I looked for the share of V replaced by Cr at which TaVC2 (P-6) has a lattice parameter c of 5.749 Å, allowing 0.009 Å either way, using revPBE in SIESTA. As it stands, we can compute results at 0, 33.3, 66.7 and 100 % and at no other settings.

The calculation at 0 %, the first of the series, gave 5.880 Å. With the extreme setting of the first run giving too high a result, every remaining candidate lay on a single side of it. Of these, 66.7 % was tried next, and the calculation returned 5.747 Å. As this is within the tolerance, no further runs were needed. The search took two runs in total.